At which biaxial strain in the (001) plane does the mean nearest-neighbour distance of K4Li2AsP (Amm2) equal 2.852 Å, within 0.004 Å? PBE calculations in Quantum ESPRESSO are used to answer this. Runs are available at -3, -1.5, 0, +1.5 and +3 % and at no intermediate or further settings.

The first calculation is done at 0 % and gives 2.898 Å. So far the result is too high. From physics, stretching a crystal usually moves its atoms apart. Accordingly, -1.5 % was run next, and it gave 2.876 Å. A linear estimate based on the last two runs gives -3.1 %. This is rounded to the nearest available setting, -3 %, which gives 2.852 Å. The result is within the tolerance, which ends the search. In total, three runs were needed.